# The strain along [001] under uniaxial stress needed for a chosen density in Sm3InN (Pm-3m)

The question is at which strain along [001] under uniaxial stress the density of Sm3InN (Pm-3m) reaches 7.879 g/cm³, within 0.005 g/cm³. We answer it with PET-OMat-S calculations in UPET 0.3.1. The settings we can actually compute are -0.75, 0, +0.75 and +1.5 %, and no others.

At 0 % the result is 7.913 g/cm³. The current value is too high, and stretching a crystal usually lowers its density. So the next run uses +1.5 %. The result is 7.842 g/cm³. The linear estimate from the last two runs is about +0.72 %. The nearest setting we can use is +0.75 %: 7.878 g/cm³. The result matches 7.879 g/cm³ within the tolerance, which ends the search after three runs.